Finding the pressure that gives K2TeBrF6 (Fm-3m) a target volume per atom

Goal of this workflow: a volume per atom of 22.2 Å³ (within 0.2 Å³) for K2TeBrF6 (Fm-3m), reached by adjusting the pressure. Each run is a PBEsol calculation in SIESTA. Only the following settings are available for runs: 0, 1, 2, 3 and 4 GPa.

Running at 3 GPa first, we obtain 20.5 Å³. The result so far is too low. Since pressure lowers the volume per atom, the next run moves to 2 GPa, which gives 21.1 Å³.

The last two results, joined by a straight line, point to about 0.2 GPa. Running at the nearest available setting, 0 GPa, gives 22.8 Å³. A linear estimate from the last two runs suggests 0.7 GPa. The nearest setting on offer is 1 GPa, and it gives 21.8 Å³. The closest result is 21.8 Å³, from 1 GPa, but it is still outside the tolerance. The target 22.2 Å³ lies between the results for the neighbouring settings 0 GPa and 1 GPa, and a linear estimate places it at about 0.6 GPa.